The question is at which share of Cd replaced by Mg the band gap of CdSnO2 (single layer) reaches 2.4 eV, within 0.1 eV. I answered it with PBEsol calculations in the unnamed plane-wave code. We can only run the calculations at 0, 25, 50, 75 and 100 %.

Starting at 0 % gives 1.7 eV. With the first run at the limit of the range giving a value that was too low, every remaining setting lies on one side of it. Next in line was 25 %, which gave 1.8 eV. Since the last step helped but not enough, the next setting is 50 %, which gives 1.9 eV.

Still short of the target in the right direction. A run at 100 %, further on, gives 2.5 eV. That is close enough to 2.4 eV, so no further runs are needed. An interpolation between the runs places exactly 2.4 eV at about 91.7 %.